Candidates for a given minimum direct gap from crystals that contain gallium

Among 8 crystals that contain gallium, which one has a minimum direct gap of 0.406 eV? The tolerance is 0.050 eV. Candidates are calculated one after another with HSE06+D3(BJ) in VASP 6.6.1. The crystal structures were relaxed beforehand with PBE.

The table below lists the mean atomic mass of each candidate, which is already known.

```
candidate    structure  mean atomic mass (u)
GaInAs2          P-4m2                 83.60
GaP        zinc blende                 50.35
BaGaGeH           P3m1                 70.17
GaAs          wurtzite                 72.32
GaInAs2           P3m1                 83.60
GaIn2As3         I-4m2                 87.35
GaIn2AsP2         Imm2                 72.71
GaIn2P3          I-4m2                 65.38
```

The choice of candidates follows a trend seen in earlier results for crystals that contain gallium. In these, a higher mean atomic mass usually comes with a smaller minimum direct gap.

We start with GaAs. The calculation gives 1.012 eV. This is too high. A crystal with a higher mean atomic mass is next: GaInAs2 (P-4m2), with 83.60 u. It gives 0.393 eV. The tolerance is met by this crystal. The search took two runs in total.